For Cd3TeSe2 (Cmc2_1), the biaxial strain in the (010) plane is varied until the minimum direct gap reaches 0.367 eV, within 0.002 eV. Each value comes from PBEsol in SIESTA. Runs are only possible at the settings -2, -1, 0, +1 and +2 %.

The search begins at 0 %, with a result of 0.348 eV. The result lies below the target. To find the direction, a second run at +1 % follows, giving 0.362 eV. The change was in the right direction but too small. A run at +2 % yields 0.368 eV. This meets the target of 0.367 eV within tolerance, and the search ends after three runs in total. Between the runs, exactly 0.367 eV corresponds to about +1.83 %.